The goal is to find the pressure at which the band gap for LiCrS2 (C2/m) comes to 0.43 eV, within 0.01 eV. I ran AM05 calculations in VASP 6.6.1 at several settings. The atomic positions and cells were relaxed with PBEsol first, and the calculations here were run on those structures. The calculations can only be done at 0, 1.5, 3 and 6 GPa. Any answer has to come from that set.

The first run, at 0 GPa, gives 0.72 eV. Since the first run used an extreme setting and its value was too high, the search can only move one way from there. The next run, with 1.5 GPa, gave 0.64 eV.

The linear estimate from the last two runs is about 5.4 GPa. I used the nearest available setting, 6 GPa, and got 0.43 eV. Good enough, as it's inside the tolerance, and the search ends there.